## Locating the biaxial strain in the (001) plane that yields a desired mean nearest-neighbour distance for ZrHfTiRuN4 (P2/m)

The aim is a mean nearest-neighbour distance of 2.202 Å (tolerance 0.001 Å) for ZrHfTiRuN4 (P2/m), to be reached by varying the biaxial strain in the (001) plane. Calculations use r2SCAN in VASP 6.6.1. No setting other than 0, +1.5, +3 and +4.5 % can be sampled.

The first run, at 0 %, gives 2.195 Å.

+1.5 % is chosen next because the value is too low and stretching a crystal usually moves its atoms apart. This run gives 2.202 Å.

No further adjustment is required, as this result meets the tolerance.